For CoRuSiGe (P4mm), the biaxial strain in the (110) plane giving a volume per atom of 12.31 Å³ (within 0.03 Å³) is determined by r2SCAN calculations in VASP. Calculations are available only at -3, -2, -1 and 0 %.

The first run, at 0 %, gives 12.82 Å³. The current value is too high, and stretching a crystal usually gives it more volume. The search therefore moves to -2 %, which yields 12.47 Å³. By linear estimate from the last two runs, the target lies at about -2.9 %. The run at -3 %, the nearest setting available, gives 12.30 Å³. With the target of 12.31 Å³ met within tolerance, no further run is needed. The search took three runs.

The table lists every run above in the order carried out.

| strain (%) | volume per atom (Å³) |
|---|---|
| 0 | 12.82 |
| -2 | 12.47 |
| -3 | 12.30 |